Solution sheet: strain along [100] under uniaxial stress and the electronic permittivity of GaAlP2 (P-4m2)

For GaAlP2 (P-4m2), the electronic permittivity should be 9.315, within 0.004. Which strain along [100] under uniaxial stress gives this? PBE calculations in VASP are used to find out. We can run the calculation at -0.8, 0, +0.8 and +1.6 % only.

The first run is at +1.6 %. It gives 9.398. The first run sat at an end of the range. Its value was too high. So only the settings on one side are left. We try +0.8 % next and get 9.363. Draw a straight line through the last two results. It meets the target near -0.30 %. So the next run is at 0 %, which gives 9.336. The last two runs give a straight line. It reaches the target at about -0.62 %. We run at -0.8 %, the nearest setting, and get 9.316. That is close enough. The search took four runs.